## Finding the biaxial strain in the (001) plane that gives LaH2 (fluorite) a chosen in-plane stress

Our question: at what biaxial strain in the (001) plane does the in-plane stress of LaH2 (fluorite) reach -0.63 GPa, within 0.09 GPa? We answer it with PBE calculations in VASP 6.6.1. Our choice is limited to -1, -0.5, +0.5 and +1 %. Any other setting is outside what we can compute.

The first run is at +1 %. It gives 0.89 GPa. Physics tells us that more stretching needs more tensile stress. The value is too high, so we step to -0.5 %. The result is -0.45 GPa. That step helped, but not enough. We take the next one in the same direction, to -1 %. It returns -0.89 GPa. Neither -1 % nor -0.5 % works. They are neighbouring settings, and the target of -0.63 GPa lies between their results, but outside the tolerance of each. The best we can offer is -0.5 %, with -0.45 GPa. A straight line between the two points crosses the target at about -0.70 %.